At which biaxial strain in the (0001) plane does the in-plane stress of MoSeS (R3m) reach −4.7 GPa? A deviation of 0.5 GPa is allowed. The runs use SevenNet-0+D3(BJ) in SevenNet. The settings at which a calculation may be performed are restricted to -2, -1, +1 and +2 %.

The first result is −2.3 GPa. It comes from the run at −1 %. So far the result was too high. It is known that more stretching needs more tensile stress. That pointed to −2 % as the next setting. The run gave −4.9 GPa. The value is close enough to the target. No further runs are needed. For exactly −4.7 GPa, interpolation between the runs gives about −1.92 %.